Among 10 films with (010) faces, which one has an ionisation energy of 4.34 eV, to within 0.08 eV? Candidates are calculated one after the other with r2SCAN in the unnamed code. Earlier calculations provide the mean nearest-neighbour distance for every candidate, as summarised in the following table.

```
candidate         crystal structure    film  mean nearest-neighbour distance (Å)
AgSbSe(010)                    Pnma   4.3 Å                               2.5456
Mg2ZnHgO4(010)                 Amm2  12.0 Å                               1.9670
Al2In2PN3(010)                   Cm   7.0 Å                               1.9575
Zn2SiO4(010)                   Pbam  14.0 Å                               1.8340
MgSn2Pb2Se5(010)               Imm2  12.0 Å                               2.7536
Sc4AlN5(010)                   Immm   6.6 Å                               2.1547
CdGeN2(010)                  Pna2_1   3.4 Å                               1.8598
Na2In3AgS6(010)                C2/m  11.3 Å                               2.5395
Cs2CuAuO2(010)                 C2/m   5.8 Å                               2.1898
Ag2SiSe3(010)                Cmc2_1  10.8 Å                               2.3600
```

Earlier results for films with (010) faces show that those with a larger mean nearest-neighbour distance mostly have a lower ionisation energy. This relation is used to guide the choice of candidates.

Mg2ZnHgO4(010) is taken as the first candidate. The calculated ionisation energy is 5.67 eV.

Being above the target, this result points to a crystal with a larger mean nearest-neighbour distance. Ag2SiSe3(010), whose mean nearest-neighbour distance is 2.3600 Å, gives 5.54 eV.

The value lies above the target. The search therefore moves to MgSn2Pb2Se5(010), whose mean nearest-neighbour distance of 2.7536 Å is larger, and obtains 4.38 eV.

This is the crystal that was sought, and the search concludes here.